This search goes through 12 films with (010) faces that contain oxygen until one reaches an electron affinity of 1.73 eV within 0.10 eV. Calculations use HSE06@PBE in GPAW, one candidate at a time. Structure relaxation was done earlier, with PBEsol.

Previous calculations provide the band gap of every candidate, as listed below.

\begin{tabular}{lrrr}
\hline
candidate & crystal structure & film & band gap (eV) \\
\hline
Cd2SnO4(010) & Pbam & 9.9 Å & 2.0 \\
BaSeO3(010) & P2\_1/m & 5.6 Å & 5.8 \\
HfWN2O2(010) & Pc & 15.1 Å & 2.9 \\
SiO2(010) & Pna2\_1 & 7.1 Å & 5.5 \\
ZrHfO4(010) & Pmmn & 3.6 Å & 5.5 \\
Hf2In2O7(010) & C2/m & 13.5 Å & 4.3 \\
MgTa2O6(010) & Pmn2\_1 & 11.0 Å & 5.5 \\
TaAlO4(010) & C2/c & 5.0 Å & 4.8 \\
Ga2SiGeO7(010) & Cm & 8.2 Å & 4.6 \\
SiGeO4(010) & Pc & 15.3 Å & 3.4 \\
Cs2BrClO6(010) & Cm & 6.4 Å & 5.9 \\
Ta2O5(010) & Cmmm & 6.5 Å & 3.8 \\
\hline
\end{tabular}

Among films with (010) faces that contain oxygen, a larger band gap has mostly gone with a smaller electron affinity in earlier results. The search uses this to pick candidates.

We start with HfWN2O2(010). Its electron affinity comes out as 4.33 eV.

Above the target, so the search turns to a larger band gap. ZrHfO4(010), at 5.5 eV, yields 1.78 eV.

This crystal meets the target of 1.73 eV within tolerance, so the search stops.